This section searches 10 films with (110) faces for one whose ionisation energy is 6.6 eV, within 0.1 eV. Each candidate is calculated in turn with PBEsol in SIESTA. Earlier calculations provide the band gap for every candidate, as listed in the table.

| candidate | crystal structure | film | band gap (eV) |
|---|---|---|---|
| TlBr(110) | rock salt | 4.6 Å | 3.5 |
| CsTlICl(110) | P4mm | 17.1 Å | 2.7 |
| LiZn2CuP2(110) | – | 8 Å, Cu at the surface | 0.8 |
| CsLi2Cl3(110) | Cmcm | 7.3 Å | 5.8 |
| ZnTe(110) | zinc blende | 6.4 Å | 1.6 |
| Sc2GaN3(110) | I4/mmm | 4.4 Å | 1.3 |
| Ga3Sb2As(110) | Cmc2_1 | 12.4 Å | 0.9 |
| Cs2PtH2Br4(110) | – | 8 Å, H at the surface | 2.4 |
| LaNiBi(110) | half-Heusler | 9.4 Å | 0.5 |
| GaAlN2(110) | P4/mmm | 10.4 Å | 0.6 |

The search is guided by earlier results for films with (110) faces, in which those with a larger band gap mostly also have a higher ionisation energy.

Cs2PtH2Br4(110) is calculated first. Its ionisation energy is 5.3 eV. This is too low, so a crystal with a larger band gap is next: TlBr(110), whose band gap is 3.5 eV. It gives 5.6 eV. The result is too low. Turning to a larger band gap, the next candidate is CsLi2Cl3(110) (5.8 eV), which gives 6.7 eV. The search ends here, as this crystal is the one that was looked for.